At which biaxial strain in the (0001) plane does the effective electron mass of CuScO2 (P6_3/mmc) reach 1.017 mₑ? We allow a tolerance of 0.005 mₑ and find the answer with PBEsol calculations in VASP. It helps to know from the start that runs are possible only at -3, -2, -1 and 0 % and at no setting in between.

The first run, at 0 %, gives 1.000 mₑ.

A value that is too low at an extreme setting narrows the search a good deal: only the settings on one side are left. Following this, we move on to −1 %. The calculation gives 1.027 mₑ. Here no available setting gives the target. The neighbouring settings −1 % and 0 % give results on either side of 1.017 mₑ, yet both fall outside the tolerance. The nearest result comes from −1 %, which gives 1.027 mₑ. If we draw a straight line between the two results, it meets the target at about −0.6 %.